### Finding a given band gap among crystals of space group I-4

Calculations with PBEsol in VASP are used, one candidate at a time, to find which of 11 crystals of space group I-4 reaches a band gap of 0.582 eV, allowing 0.090 eV.

What is known beforehand is the mean atomic mass of each candidate, as given below.

```
candidate,mean atomic mass (u)
Hg5Te4Se,159
V2AsPO8,28
ScGaB2N4,24
Zn2AlPN4,31
InCu2BTe4,95
MgZnGaAgS4,49
MgCdSn2Sb4,108
CaCu2GeSe4,69
SiSnPb2P4,86
AlGaInBiSb4,113
Li2GePbS4,53
```

Earlier results for crystals of space group I-4 show that those with a higher mean atomic mass mostly have a smaller band gap, and this guides the choice of candidates.

1. The calculation for MgCdSn2Sb4, the first candidate, yields a band gap of 0.000 eV.
2. The value is too low, which points to a lower mean atomic mass. The next choice, SiSnPb2P4 at 86 u, yields 0.249 eV.
3. By a linear estimate from the last two results, the target corresponds to a mean atomic mass near 57 u. The closest remaining candidate is Li2GePbS4 (53 u), which yields 1.235 eV.
4. Following a straight line through the last two results, the target should lie at a mean atomic mass of about 75 u. The nearest candidate still available is CaCu2GeSe4, with 69 u, and it gives 0.263 eV.

After four runs, the closest result remains that of CaCu2GeSe4, at 0.263 eV. The search rule and the values obtained so far indicate that the wanted crystal has a mean atomic mass between 53 u and 69 u, and as no untried candidate lies in that range, the search ends without a match.